This entry looks for the biaxial strain in the (11-20) plane at which GaInN2 (P3m1) has a density of 6.31 g/cm³, within 0.02 g/cm³. The runs use PET-OMAD-S in UPET. The settings that can be computed are -3, -1.5, 0, +1.5 and +3 %.

Starting at -3 % gives a value of 6.78 g/cm³. The value so far is too high. It is known that stretching a crystal usually lowers its density. The next setting is therefore 0 %. It gives 6.57 g/cm³. A linear estimate from the last two runs puts the target near +3.7 %. The run is made at +3 %, the closest available setting. The result is 6.32 g/cm³. That is within the allowed distance from 6.31 g/cm³. The search is complete.